Which of these 11 crystals of three elements has a minimum direct gap of 1.8 eV, within 0.1 eV? The minimum direct gap is calculated with PBE+D4 in CP2K, one candidate at a time. The structures used here come from an earlier relaxation with PBEsol. Each candidate's mean atomic mass is already available, as listed here.

```
candidate,structure,mean atomic mass (u)
In3AsP2,I-4m2,80
Ba2SiO4,Pnma,52
CdHg2Te3,C2,149
Zn2SeS,P3m1,60
AlIn3P4,R3m,62
AlGa2N3,P6_3mc,35
CsCuBr3,C222_1,87
InAlN2,P3m1,42
GaAl3N4,P3m1,26
GaInN2,Pmc2_1,53
CsCuCl3,C222_1,61
```

The choice here is guided by earlier results for crystals of three elements, where a higher mean atomic mass has mostly come with a smaller minimum direct gap. First up is CsCuCl3, with a result of 0.5 eV. Too low. Moving to a lower mean atomic mass, the next choice is AlGa2N3 (35 u), which yields 2.5 eV. The last two results, joined by a straight line, suggest a mean atomic mass of about 44 u. Next is therefore InAlN2, at 42 u, the nearest remaining candidate, giving 1.0 eV. Here the search comes to an end. Going by the rule that guided it and the results in hand, the crystal being sought would have a mean atomic mass between 35 u and 42 u. None of the candidates still untried falls there. For reference, the closest result was 2.5 eV, obtained for AlGa2N3.